Searching among crystals of 5 elements for a crystal with a chosen minimum direct gap

Calculations at the PBEsol level in GPAW 26.7.0 are used here to find, one by one, which of 12 crystals of 5 elements has a minimum direct gap of 2.364 eV, within 0.100 eV. Each candidate's formation energy, taken from earlier calculations, appears in the following table.

| candidate | structure | formation energy (eV/atom) |
|---|---|---|
| K4AgAuSbP | Cm | -0.417 |
| Y3CuTeSeS3 | P-6 | -1.200 |
| MgHfTiPbO6 | F-43m | -2.502 |
| HfTiSiSnO8 | Pmmm | -2.607 |
| BaSrZrSnO6 | P4/mmm | -2.834 |
| Rb2Zr2Au2PN3 | Fmm2 | -0.522 |
| BaZrHfPbO6 | Pmmm | -2.951 |
| Hf4SiGeSn2O16 | P-4m2 | -2.637 |
| KLaZrHfO6 | F-43m | -3.188 |
| CdCuAgSiSe4 | I-4 | -0.335 |
| Cs2CdSnBr5Cl | Amm2 | -1.396 |
| CaScPbBiO6 | F-43m | -1.986 |

For crystals of 5 elements, earlier results indicate that minimum direct gap mostly falls where formation energy is higher. The search uses this to pick candidates.

The search begins with Cs2CdSnBr5Cl, which gives 1.502 eV.

Too low. Next is MgHfTiPbO6, whose formation energy of -2.502 eV/atom is lower, with a result of 1.794 eV.

Since the result is too low, KLaZrHfO6 is chosen next for its lower formation energy of -3.188 eV/atom, and it gives 2.740 eV.

Next, BaZrHfPbO6 is chosen, since its formation energy of -2.951 eV/atom lies nearest to the -2.915 eV/atom given by a straight line through the last two results. It gives 3.604 eV.

That is further from the target than before, so the formation energy of BaZrHfPbO6 did not predict it well. The search continues. Since the result is above the target, HfTiSiSnO8 is chosen next for its higher formation energy of -2.607 eV/atom. Its result is 1.406 eV.

Joining the last two results by a straight line gives a formation energy of about -2.757 eV/atom. BaSrZrSnO6, with -2.834 eV/atom, is nearest among those left and yields 2.271 eV.

This crystal is the one that was looked for, and the search ends here.